**Finding the biaxial strain in the (100) plane at which Si3GeO8 (C2/m) has the desired mean nearest-neighbour distance**

This search concerns Si3GeO8 (C2/m): which biaxial strain in the (100) plane brings its mean nearest-neighbour distance to 1.805 Å, within 0.003 Å? Each run is a calculation with PBE in VASP 6.6.1. The available settings are limited to -3, -1.5, 0, +1.5 and +3 %, and no runs can be made at other values.

Starting at -3 %, the result is 1.759 Å. The value obtained is too low. Physically, stretching a crystal usually moves its atoms apart. The search accordingly proceeds to 0 %, with a result of 1.788 Å. The last two runs, joined by a straight line, point to about +1.8 %. At +1.5 %, the nearest setting available, the result is 1.804 Å. The result lies within the tolerance of the target value, so the search is complete after three runs.